Screening of crystals that contain tin for a chosen band gap

Among 10 crystals that contain tin, I searched for one whose band gap is 3.62 eV to within 0.10 eV. Each candidate was calculated separately with v2-sregTM in VASP. The geometries come from a prior relaxation with HSE06.

The table below lists the mean atomic mass of each candidate, which was already known.

| candidate | structure | mean atomic mass (u) |
|---|---|---|
| MgAg2SnTe4 | I-4 | 108.64 |
| SiGeSn2O8 | I-4m2 | 38.84 |
| SnO2 | rutile | 50.24 |
| MgAg2SnTe4 | I-42m | 108.64 |
| Zr2TiSnO8 | C222 | 39.75 |
| ZrSnO4 | I-4m2 | 45.66 |
| ZrSiGeSnO8 | I-4m2 | 36.55 |
| CaSn2O5 | C2/c | 44.69 |
| Ba2ZrSnO6 | Fm-3m | 58.06 |
| MgAg2SnTe4 | Ama2 | 108.64 |

Earlier results for crystals that contain tin show that those with a higher mean atomic mass mostly have a smaller band gap. I use this to guide the choice.

I started with MgAg2SnTe4 (I-4) and obtained 0.64 eV. The result is below the target. Next came ZrSnO4, with a lower mean atomic mass of 45.66 u, which gave 3.59 eV. This is the crystal the search was meant to find, and no further candidates need checking.